At which biaxial strain in the (0001) plane does the Fermi velocity of Mg (hcp) come to 10.004 ×10⁵ m/s? We accept results within 0.010 ×10⁵ m/s. The calculations use PBE in SIESTA. Only the following settings are possible for the runs: -2, -1, 0, +1 and +2 %.

We begin with a run at 0 %. It gives 10.146 ×10⁵ m/s. The result is too high. One run is not enough to show the direction. So we also run at +2 %, which gives 10.298 ×10⁵ m/s. We draw a straight line through the last two results. It meets the target at about -1.9 %. So we run at -2 %, the closest available setting, and get 10.011 ×10⁵ m/s. That is close enough to the target of 10.004 ×10⁵ m/s. The search stops here.

The table below lists all runs in the order they were made.

```
strain (%)	mean Fermi velocity (×10⁵ m/s)
0	10.146
2	10.298
-2	10.011
```